## Selecting from crystals of four elements by minimum direct gap

We search 10 crystals of four elements for one with a minimum direct gap of 5.450 eV to within 0.100 eV, running r2SCAN calculations in VASP 6.6.1 one candidate at a time. All calculations start from structures relaxed earlier with PBE. We already have the mean atomic mass for all candidates, as listed below.

\begin{tabular}{lr}
\hline
candidate & mean atomic mass (u) \\
\hline
Li2AlGaO4 (C2/m) & 21.82 \\
BaSrTi2O6 (R3m) & 41.67 \\
Sr2ZrTiO6 (Pmm2) & 41.03 \\
Ga3In3As2P4 (Cm) & 68.95 \\
Mg2TiGeO6 (R3) & 26.51 \\
LaLuGa2O6 (P4/mmm) & 54.93 \\
ScAlInN3 (Imm2) & 38.13 \\
Hf2VAlO8 (I-4) & 46.91 \\
Cs2Sn2I3Br3 (Pmmm) & 112.37 \\
HfSn2Pb3O9 (Cmmm) & 78.77 \\
\hline
\end{tabular}

In earlier results for crystals of four elements, mean atomic mass and minimum direct gap mostly move in opposite directions: a higher mean atomic mass tends to mean a smaller minimum direct gap.

The first candidate is BaSrTi2O6, with a minimum direct gap of 2.667 eV. That is too low, so the next candidate should have a lower mean atomic mass: Li2AlGaO4, with 21.82 u. It gives 5.506 eV. This crystal is the one we were looking for, and the search stops here.